From 16 crystals that contain aluminium, a crystal with a band gap of 6.270 eV, within 0.200 eV, was sought. Each candidate was calculated individually with HSE06 in Quantum ESPRESSO 7.5. These calculations were performed on structures previously relaxed with PBE.

The table below lists the mean atomic mass, known in advance for each candidate.

| candidate | structure | mean atomic mass (u) |
|---|---|---|
| YAlN2 | P4/mmm | 36.0 |
| YAlO3 | P3m1 | 32.8 |
| ScAlBr6 | R-3 | 68.9 |
| ScAlO3 | R32 | 24.0 |
| YAlO3 | R32 | 32.8 |
| AlP | zinc blende | 29.0 |
| LaYAl2O6 | R32 | 37.8 |
| AlPO4 | P2_1 | 20.3 |
| LaScAl2O6 | R32 | 33.4 |
| Y2ScAlN4 | I4/mmm | 38.2 |
| ScAlN2 | P4/mmm | 25.0 |
| ScAlN2 | P3m1 | 25.0 |
| AlN | wurtzite | 20.5 |
| ScAlCl6 | R-3 | 35.6 |
| AlN | rock salt | 20.5 |
| ScAlBr4Cl2 | P-1 | 57.8 |

The choice was guided by earlier results for crystals that contain aluminium, in which a higher mean atomic mass mostly went with a smaller band gap.

1. The first candidate was ScAlCl6, for which the band gap came out as 4.427 eV.
2. The next candidate, ScAlO3, was chosen for its lower mean atomic mass of 24.0 u, because the previous value was too low. It gave 6.250 eV.

With this result, the crystal that was looked for had been found.